Dependence of the lattice parameter c of Sb2Se3 (Pnma) on share of Se replaced by S

Calculations with MACE-MPA-0+D3(BJ) in MACE are used to find the share of Se replaced by S at which Sb2Se3 (Pnma) has a lattice parameter c of 11.415 Å, within 0.020 Å. Only the settings 0, 33.3, 66.7, 91.7 and 100 % are available for runs.

The search is started at 100 %, where 10.943 Å is obtained. The first run was made at one end of the available settings, and its value was too low. Only settings on one side remain, so 91.7 % was run next. It gave 11.001 Å. From a straight line through the two most recent results, the target is expected near 32.5 %. At 33.3 %, the closest available setting, 11.213 Å is obtained. The last step went the right way but not far enough, so 0 %, further on, is run next. It gives 11.403 Å. The tolerance is met, and the search is concluded after four runs.